Search over isotropic strain for a wanted band gap of GaN (wurtzite)

It was to be found at which isotropic strain the band gap of GaN (wurtzite) comes to 1.93 eV, within 0.03 eV. For this, calculations were run with PBE in the unnamed code. Runs can only be carried out at the following settings: -3, -2.4, -1.8, -1.2, -0.6 and 0 %.

A value of 1.71 eV was obtained from the first run, at 0 %.

Since the first run already used an extreme setting and its value came out too low, the search could only continue in one direction. The next run was made at -1.2 %, which gave 1.95 eV.

The tolerance is met by this value, so the search was concluded.